Which biaxial strain in the (001) plane puts the maximum zone-centre phonon frequency without LO shift of NaGdO2 (I4_1/amd) at 402 cm⁻¹, allowing 1 cm⁻¹ either way? Runs with PBE in the unnamed plane-wave code provide the answer. Runs were possible at a fixed set of values, namely 0, +1, +2 and +3 %.

A first run at 0 % returns 392 cm⁻¹.

Starting at one end of the range gave a value below the target. The search can now only go in one direction. It continues with +2 %. The result there is 402 cm⁻¹.

That is within the tolerance, so the search ends here.